Task: find the biaxial strain in the (001) plane at which AlInPt (half-Heusler) has a density of 9.187 g/cm³ (tolerance 0.010 g/cm³). Calculations are run with PBE in GPAW 26.7.0. No settings other than 0, +1.2, +2.4 and +3.6 % can be run.

Run 1, at 0 %: 9.265 g/cm³. Because stretching a crystal usually lowers its density, and the value obtained so far is too high, the search was moved to +1.2 %. This run gave 9.181 g/cm³. The result lies within the tolerance of the target, so the search was ended after two runs.